A search through crystals that contain aluminium for a given band gap

Which of 14 crystals that contain aluminium has a band gap of 5.15 eV, within 0.20 eV? We calculate the band gap for one candidate at a time. Each run uses PBEsol in Quantum ESPRESSO. The atomic positions and cells had already been relaxed with PBE.

The mean atomic mass is already known for each candidate. The table lists it.

```
candidate          structure  mean atomic mass (u)
TiAl6Mo               P4/mmm                  38.2
YAlO3       cubic perovskite                  32.8
ScAl2InO6               Imm2                  31.0
Al2In3Sb5              I-4m2                 100.7
Al2GaInO6              P-3m1                  33.5
Al5In3O12                 P1                  33.6
AlInS3              P6_3/mmc                  47.6
AlGaInP3                  Cm                  50.7
LaAlGe                I4_1md                  79.5
Al2O3                   Pbcn                  20.4
ScAlGaInO6                Cm                  35.2
NbAlO4                I4_1/a                  30.6
AlInP2                   R3m                  50.9
ScAlO3                   R3c                  24.0
```

For crystals that contain aluminium, earlier results link two properties. A higher mean atomic mass mostly comes with a smaller band gap. We pick candidates with this in mind. We begin with AlInP2, which gives 1.29 eV. This is too low. So we pick a crystal with a lower mean atomic mass: Al2O3, with 20.4 u. It gives 5.24 eV. The tolerance is met. We have found the crystal we were looking for.